# Tuning the transverse strain of GaBP2 (P3m1) through the strain along [0001] under uniaxial stress

For GaBP2 (P3m1), the aim is a transverse strain of −0.302 %, within 0.030 %, and the quantity to be varied is the strain along [0001] under uniaxial stress. The calculations were carried out at the SCAN level in GPAW. Calculations are, however, available only at -2, -1, +1 and +2 %, so the answer must be drawn from these settings alone.

The calculation at −1 % returns 0.161 %.

Because a crystal that is stretched in one direction usually shrinks across it, a value that is too high indicates which side of the range to explore. The next run, at +2 %, yields −0.291 %. This agrees with the target of −0.302 % to within the tolerance, and the search ends after two runs.